## Locating the volume per atom at which ZrO2 (fluorite) attains a target band gap

The aim is to find the volume per atom that brings the band gap of ZrO2 (fluorite) to 3.26 eV with a tolerance of 0.01 eV. Calculations are carried out at the LDA level in VASP. The search is restricted to the discrete settings 10.209, 10.596, 10.607, 10.86 and 11.054 Å³.

Starting at 10.209 Å³, we obtain 3.42 eV.

With the extreme setting yielding an excessive value in the first run, the remaining candidates all lie on a single side. The subsequent calculation at 10.596 Å³ returns 3.33 eV.

From a linear estimate through the last two points, the target should lie at roughly 10.897 Å³. At 10.86 Å³, the closest available setting, we obtain 3.26 eV.

The target is reproduced within the tolerance, and the search terminates at this point.